The target is a band gap of 2.58 eV for AlB2N3 (C2/m). A deviation of up to 0.01 eV is acceptable. We change the pressure and calculate with LDA in VASP 6.6.1. The structures used here were not relaxed with the same method. They were relaxed beforehand with r2SCAN+rVV10. Keep in mind that only a few settings are available. They are 0, 0.5, 1, 1.5 and 2 GPa.

We begin at 0 GPa. The first run gives 2.83 eV. The first run sat at one end of the range of settings, and its result came out too high. That leaves settings on one side only. The next run, at 1 GPa, gives 2.69 eV.

Let us use a straight line through the last two results. It suggests about 1.79 GPa. The closest setting we can run is 2 GPa. The result there is 2.58 eV. The result is close enough to the target of 2.58 eV. We can stop the search now.